For GeSiC2 (P-6m2), the strain along [1-100] under uniaxial stress is to be found at which the mean nearest-neighbour distance equals 1.825 Å within 0.001 Å. Runs are made with PBE+D3(BJ) in Quantum ESPRESSO. The available settings are restricted to -3, -2, -1 and 0 %.

The search is begun at -3 %, where 1.799 Å is found.
The current value being too low, the next setting is taken on the side indicated by the fact that stretching a crystal usually moves its atoms apart. At -1 %, 1.815 Å is found.
A straight line through the last two runs reaches the target at about +0.2 %. The nearest available setting, 0 %, gives 1.825 Å.
With this result inside the tolerance, the search is complete after three runs.